**Selecting one of the crystals of space group Fd-3m by mean nearest-neighbour distance**

Among 11 crystals of space group Fd-3m, I searched for one with a mean nearest-neighbour distance within 0.030 Å of 2.233 Å, calculating the candidates one at a time with MACE-MPA-0 in MACE.

The table below gives the known mean atomic mass of every candidate.

```
candidate  mean atomic mass (u)
Sc2Ge2O7                  31.56
AgO2                      46.62
In3O4                     58.35
KTaO3                     53.61
Nb2Hg2O7                  63.54
NaIn                      68.91
AuO2                      76.32
PtTe2                    150.09
Pb2Bi2O7                  85.85
HfNbC2                    73.85
CuO2                      31.85
```

Among crystals of space group Fd-3m, earlier results show that those with a higher mean atomic mass mostly have a larger mean nearest-neighbour distance. I used this to guide the choice.

For the first candidate, CuO2, the mean nearest-neighbour distance is 1.941 Å. That is too low, so I turned next to a crystal with a higher mean atomic mass: In3O4, whose mean atomic mass is 58.35 u. It gives 2.239 Å. This is the crystal sought, with a value that matches 2.233 Å within the tolerance.